Which of 10 crystals that contain tin has a density of 8.298 g/cm³, within 0.200 g/cm³? We calculate the density for one candidate at a time with RPBE in VASP. The mean atomic mass needs no new calculation. The values for all candidates are these:

```
candidate         mean atomic mass (u)
SiGe2Sn (R3m)                    73.01
CuAgSn2 (Pnnm)                  102.21
RuSn2 (rutile)                  112.83
WSnO5 (Pmc2_1)                   54.65
Si22GeSn (P1)                    33.72
CuSn (CsCl type)                 91.13
CdSnP2 (I-42d)                   73.27
Ge2SnO6 (C222)                   40.00
SnBi (rock salt)                163.84
CoCuSn2 (Pnnm)                   89.97
```

Within crystals that contain tin, earlier results show the mean atomic masses and densities mostly rising together, with a higher mean atomic mass usually meaning a higher density. This is what guides our choice. For the first candidate, CdSnP2, the calculation gives 4.498 g/cm³. That is too low, so next comes a crystal with a higher mean atomic mass: SnBi, whose mean atomic mass is 163.84 u. It gives 8.191 g/cm³. This crystal meets the target of 8.298 g/cm³ within the tolerance, which ends the search after two runs.